## The mean nearest-neighbour distance of Mg2ZnO3 (P-3m1) as a function of biaxial strain in the (0001) plane

To pin down the biaxial strain in the (0001) plane at which Mg2ZnO3 (P-3m1) had a mean nearest-neighbour distance of 2.0498 Å, within 0.0030 Å, a series of rigid-ion Morse runs was made in LAMMPS. Only a fixed set of settings was available for the simulations: -1, 0, +1 and +2 %.

A first calculation at 0 % yielded 2.0144 Å. With the current value too low, the search drew on a basic fact: stretching a crystal usually moves its atoms apart. Following it, the next run was made at +1 % and gave 2.0345 Å. The last two runs, joined by a straight line, pointed to roughly +1.8 %. At +2 %, the closest setting on offer, the result was 2.0501 Å. The value was within the tolerance of the target, which ended the search after three runs.

Each run mentioned above is listed here in the order in which it was done.

| strain (%) | mean nearest-neighbour distance (Å) |
|---|---|
| 0 | 2.0144 |
| 1 | 2.0345 |
| 2 | 2.0501 |